This search looked for the biaxial strain in the (001) plane that gave Li6MoSiO8 (Pm) a volume per atom of 10.31 Å³, within 0.03 Å³. The volume per atom was calculated with PET-OMAD-S, using UPET. For this question, the available settings were -1.5, 0, +1.5 and +3 %, and each run used one of these values.

A first run was made at 0 %. It gave 10.50 Å³. At this point the value was too high. From physics, stretching a crystal usually gives it more volume. Following this, -1.5 % was run next and gave 10.30 Å³. The result was within the tolerance, and the search ended here after two runs.